The target is a density of 11.350 g/cm³ ± 0.200 g/cm³. Among 10 crystals that contain nitrogen, candidates are calculated one by one using PET-MAD-S 1.6 (UPET 0.3.1).

The candidates and their known mean atomic mass:

```
candidate              mean atomic mass (u)
YAl2Ga3N6 (P3m1)                       36.3
InAuN2 (R-3m)                          85.0
AlNO4 (P3_121)                         17.5
Hf2Ti2AlN3 (P6_3/mmc)                  65.2
AlIn3AsN3 (R3m)                        61.0
Zr2TiN3 (P2/m)                         45.4
ScAlGa2N4 (R3m)                        33.4
Al6P5N (P31m)                          27.6
Y4Sc3InN8 (P2/m)                       44.8
HfTi3N4 (R-3m)                         47.3
```

Earlier results for crystals that contain nitrogen show that a higher mean atomic mass mostly accompanies a higher density. This trend guides the choice of candidates.

Initial candidate: YAl2Ga3N6, with 5.002 g/cm³. The value falls short of the target. InAuN2, whose mean atomic mass is higher at 85.0 u, is calculated next. It gives 11.216 g/cm³. This is the crystal that was sought, and the search ends.